One candidate at a time, PET-OMat-S calculations in UPET 0.3.1 give the shear modulus of 12 crystals of 5 elements, until one reaches 72 GPa within 2 GPa. Earlier calculations give the mean nearest-neighbour distance of each candidate, listed below.

```
candidate      structure  mean nearest-neighbour distance (Å)
Sc2Al4GaBN8        I-4m2                               1.8548
K8ZnHgAs2P2           Pm                               2.9266
Cd2Ge2Bi2AsP          C2                               2.5704
AlInCdTe2S2           C2                               2.4690
Al5In3Sb4P2N2         Cm                               2.2943
VMnCrAlO6             R3                               1.9339
Ni2PdPtSi3Ge          Pm                               2.3653
MnCu2SnSe2S2     P-42_1m                               2.3932
MgZnCd2Te2S2          P1                               2.5249
MgCuAgSiSe4          I-4                               2.4156
ZnBe2CdTe2Se2         Cm                               2.4024
ScCrFeCoO6            R3                               1.9723
```

Earlier results for crystals of 5 elements show that those with a larger mean nearest-neighbour distance mostly have a lower shear modulus, which guides the choice. The shear modulus of AlInCdTe2S2, the first candidate, comes out as 16 GPa. To raise the result, Sc2Al4GaBN8 is chosen for its smaller mean nearest-neighbour distance of 1.8548 Å. It gives 71 GPa. The result meets the target of 72 GPa within tolerance, and the search ends with this crystal after two runs.